# Finding the biaxial strain in the (0001) plane that gives BaCu4As2 (R-3m) a chosen mean nearest-neighbour distance

We want to know at which biaxial strain in the (0001) plane the mean nearest-neighbour distance of BaCu4As2 (R-3m) reaches 2.575 Å, within 0.001 Å. We answer this with PET-OMat-S calculations in UPET 0.3.1. Runs are available at -1.6, -0.8, 0, +0.8 and +1.6 % and at no other settings.

The search opens with a run at +0.8 %, which gives 2.583 Å. The value obtained so far is too high. Since stretching a crystal usually moves its atoms apart, the next run uses 0 %, which gives 2.580 Å. A straight line through the last two runs reaches the target at about −1.33 %. The nearest available setting is −1.6 %, which gives 2.575 Å. This is within the tolerance, so the search is complete.